Here we search among 14 crystals of space group P4/mmm for one with a mean nearest-neighbour distance of 2.73 Å, within 0.03 Å. Each candidate is calculated in turn with PBEsol in VASP 6.6.1.

The mean atomic mass of each candidate is already known and is listed below.

```
candidate,mean atomic mass (u)
Al4CoNiRh2,54
Sn4Te2SeS,105
CoNi2Pt3,127
BaCaHf2O6,63
Ta3Si5,85
Ga2CoRu,75
Sr2VCoO6,38
NaLiSc2Te4,79
Hf2W2PbS6,102
Al7Sn,38
Mn4Al5Ni,41
Ta3Ru2,149
CaEuTi2O6,38
Ba2TiMnO6,47
```

For crystals of space group P4/mmm, earlier results suggest that the mean nearest-neighbour distance is mostly larger where the mean atomic mass is higher. We let this guide the search.

Starting with Hf2W2PbS6, we get 2.51 Å.

The result is below the target, so we pick a crystal with a higher mean atomic mass. CoNi2Pt3, at 127 u, gives 2.61 Å.

Since this falls short, the next candidate should have a higher mean atomic mass. We take Ta3Ru2, with 149 u, and get 2.74 Å.

Its value matches the target of 2.73 Å within the tolerance, so this is the crystal the search was meant to find.